## Finding the biaxial strain in the (001) plane that gives Ga2InBi3 (I-4m2) the density we want

The question here is at which biaxial strain in the (001) plane the density of Ga2InBi3 (I-4m2) reaches 6.71 g/cm³, within 0.01 g/cm³. We'll answer it with PBE calculations in VASP. We can only run it at 0, +1, +2 and +3 %, so those are the settings to pick from.

Starting at 0 %, we get 6.83 g/cm³. So far the result is too high. The physics helps here: stretching a crystal usually lowers its density. Following that, we pick +2 %, which comes out at 6.71 g/cm³. This is close enough to 6.71 g/cm³, within the tolerance, so the search is done after two runs.